### Maximum zone-centre phonon frequency without LO shift of crystals that contain silicon: search for a target value

The search looks among 15 crystals that contain silicon for one with a maximum zone-centre phonon frequency without LO shift of 329.3 cm⁻¹, within 20.0 cm⁻¹. Candidates are calculated one by one with PBEsol in VASP 6.6.1. The following values of mean nearest-neighbour distance come from earlier calculations on the candidates.

| candidate | mean nearest-neighbour distance (Å) |
|---|---|
| ZrSiSe (P4/nmm) | 2.68 |
| Ti2Pt2SiGe (P-4m2) | 2.54 |
| NiMoSi (half-Heusler) | 2.40 |
| Zr3SiO8 (P-43m) | 1.90 |
| SnSiO4 (Cmmm) | 1.84 |
| Si7Ge (I-42m) | 2.36 |
| HfWSi (Ima2) | 2.59 |
| ZrTaSi (Ima2) | 2.65 |
| Co2NiPtSi4 (Pm) | 2.28 |
| TaBeSi (P6_3/mmc) | 2.30 |
| Si3Pb (Fmm2) | 2.43 |
| HfCoSi (half-Heusler) | 2.48 |
| Si3PbC4 (Cm) | 1.93 |
| Cs2SiF6 (Fm-3m) | 2.03 |
| Si5GeSn2 (Cmm2) | 2.44 |

For crystals that contain silicon, earlier results link the mean nearest-neighbour distance to the maximum zone-centre phonon frequency without LO shift: where the mean nearest-neighbour distance is larger, the maximum zone-centre phonon frequency without LO shift is mostly lower. The choice of candidates follows this.

Si3PbC4 comes first and gives a maximum zone-centre phonon frequency without LO shift of 845.0 cm⁻¹. Too high, so the search moves to a larger mean nearest-neighbour distance. ZrTaSi, with 2.65 Å, gives 398.9 cm⁻¹. This is too high, so a crystal with a larger mean nearest-neighbour distance is next: ZrSiSe, at 2.68 Å. It gives 337.0 cm⁻¹. This is the crystal that was looked for, and the search ends.